The question here is at which biaxial strain in the (0001) plane the minimum direct gap of AlGaInN3 (P3m1) reaches 0.653 eV, within 0.007 eV. Calculations with PBE in SIESTA are used to answer it. All calculations start from structures relaxed earlier with PBEsol. Only the settings 0, +0.75, +1.5 and +2.25 % were available for the runs.

With +1.5 % as the first setting, the result is 0.751 eV. One run does not reveal in which direction a lower value lies, so a second run is made at 0 %. The result is 0.655 eV. Here the tolerance is met, and the search stops after two runs in total.